Finding a wanted longitudinal speed of sound among crystals of space group Pmma

Among 12 crystals of space group Pmma, we look for a longitudinal speed of sound of 3.706 km/s, with a tolerance of 0.200 km/s. The longitudinal speed of sound is calculated with MACE-MPA-0 in MACE, one crystal after another.

The known mean atomic mass of each candidate is given in the following table.

| candidate | mean atomic mass (u) |
|---|---|
| ZnCdSnO4 | 51.5 |
| TiCu | 55.7 |
| In3Ru2Pb | 125.6 |
| PdPt3SiGe | 132.1 |
| Fe2NiCuPt4 | 126.8 |
| BaCuO2 | 58.2 |
| VCrB4 | 24.4 |
| NbMoN2 | 54.2 |
| Co3PdSiGe | 64.0 |
| FeCoNi2 | 58.0 |
| ScVSi2 | 38.0 |
| ZnGeSnO4 | 45.8 |

Earlier work on crystals of space group Pmma shows that their longitudinal speeds of sound mostly fall as their mean atomic masses grow, so the mean atomic mass of a candidate is a fair guide to its longitudinal speed of sound.

Our first choice is BaCuO2, with a result of 4.599 km/s. Too high, so we pick a higher mean atomic mass. For Co3PdSiGe, with 64.0 u, we get 5.663 km/s. The rule of thumb fails for Co3PdSiGe, whose result lies further from the target. So the mean atomic mass is only part of the story, and we go on. We need a lower value, so we choose Fe2NiCuPt4 with its higher mean atomic mass of 126.8 u. It gives 4.645 km/s. Since the value is too high, we move to PdPt3SiGe, which has a higher mean atomic mass (132.1 u). The result is 3.803 km/s. The search ends here, since this crystal is the one sought.